Finding the share of O replaced by N that gives Ca3ZnCu2O6 (P2/m) a target lattice parameter a

For Ca3ZnCu2O6 (P2/m), the share of O replaced by N is varied until the lattice parameter a reaches 5.083 Å within 0.008 Å. Each run is a PET-OMat-S calculation in UPET. No values are stored for settings other than 0, 4.17, 8.33 and 16.67 %.

Starting at 8.33 % gives a value of 5.102 Å.

One run cannot show the direction, and this one came out too high. The next run, at 4.17 %, gives 5.063 Å.

Neither 4.17 % nor 8.33 % gives a result within the tolerance, even though these neighbouring settings enclose the target of 5.083 Å. The better of the two is 8.33 %, at 5.102 Å. A linear estimate between them puts the target at about 6.3 %.